The aim is to find which of 8 crystals of two elements has a minimum direct gap of 3.8 eV, within 0.1 eV. The minimum direct gap is calculated for one candidate at a time with r2SCAN in Quantum ESPRESSO. Before these calculations, the structures were relaxed with a different method, HSE06+D3. Below, the table lists the mean atomic mass of each candidate, which is already known.

| candidate | structure | mean atomic mass (u) |
|---|---|---|
| SO2 | Aea2 | 21.4 |
| TiS3 | P2_1/m | 36.0 |
| CO2 | rutile | 14.7 |
| WS2 | P6_3/mmc | 82.7 |
| SiS2 | CdI2 type | 30.7 |
| HfS2 | CdI2 type | 80.9 |
| HgI | I4/mmm | 163.7 |
| PtS2 | CdI2 type | 86.4 |

For crystals of two elements, earlier results show that a higher mean atomic mass mostly goes with a smaller minimum direct gap, and the choice of candidates followed this trend. The first candidate is HfS2, and its minimum direct gap comes out as 2.1 eV. The value lies below the target. The next candidate, TiS3, has a lower mean atomic mass of 36.0 u and gives 0.5 eV. TiS3 moves the result away from the target instead of closer, so other factors besides the mean atomic mass matter. The search goes on. Since the value is too low, the next candidate is CO2, with a lower mean atomic mass of 14.7 u. Its result is 7.5 eV. A straight line through the last two results suggests a mean atomic mass near 26.0 u. Of those remaining, SO2 (21.4 u) is closest, and it gives 3.8 eV. The target is met by SO2, with 3.8 eV. The search took four runs.